Goal: the pressure that brings the lattice parameter a of In5SbP2N2 (R3m) to 4.032 Å, within 0.004 Å. Each run is a calculation with BEEF-vdW in VASP. For reference, the settings that can be run are 0, 1, 2, 3 and 4 GPa. Values in between cannot be computed directly.

The first run, at 4 GPa, gives 3.945 Å. So far the result is too low. It is known that pressure usually shortens the lattice parameters. That points to 2 GPa as the next setting, and it gives 3.985 Å. From the last two runs, a linear estimate gives -0.4 GPa. The closest setting available is 0 GPa, and it gives 4.032 Å. That meets the target: at 0 GPa the value is 4.032 Å, close enough to 4.032 Å. The search took three runs.